Search over biaxial strain in the (001) plane for a specified volume per atom of ZrSiGe2O8 (Cmmm)

The aim is to establish, by rigid-ion Morse calculations in LAMMPS, the biaxial strain in the (001) plane at which the volume per atom of ZrSiGe2O8 (Cmmm) equals 9.755 Å³ to within 0.020 Å³. Runs are limited to -1.6, -0.8, 0, +0.8 and +1.6 %, and no intermediate settings are available.

At 0 % the result is 9.970 Å³. The value so far is too high. Since stretching a crystal usually gives it more volume, the next setting is -1.6 %, on the side this indicates. It gives 9.749 Å³. The result is within tolerance of the target of 9.755 Å³, and the search closes here.